# Locating the biaxial strain in the (0001) plane at which AlGa3O6 (R3) reaches a set volume per atom

We want the biaxial strain in the (0001) plane at which AlGa3O6 (R3) has a volume per atom of 9.865 Å³, to within 0.020 Å³. The runs use PET-OMat-S in UPET 0.3.1. The available settings are -1, 0, +1 and +2 %. There are no runs at any other setting.

Starting point: 0 %, which gives 9.743 Å³.

We know that stretching a crystal usually gives it more volume. With the current value too low, that points to +2 %, and the run there gives 10.005 Å³.

On a straight line through the last two results, the target sits at about +0.9 %. At +1 %, the nearest setting, we get 9.871 Å³.

Inside the tolerance. The search finishes after three runs.